# Search over biaxial strain in the (0001) plane for the target mean nearest-neighbour distance of ZrHfSn2S8 (P3m1)

For ZrHfSn2S8 (P3m1), we vary the biaxial strain in the (0001) plane and calculate the mean nearest-neighbour distance with PBE+D3(BJ) in GPAW until it meets 2.5700 Å, within 0.0010 Å. We can run calculations only at -0.8, 0, +0.8 and +1.6 %.

The first run, at 0 %, gives 2.5626 Å. Because stretching a crystal usually moves its atoms apart, a result that is too low points to +0.8 % as the next setting. That run gives 2.5696 Å. That is within the tolerance, which ends the search after two runs.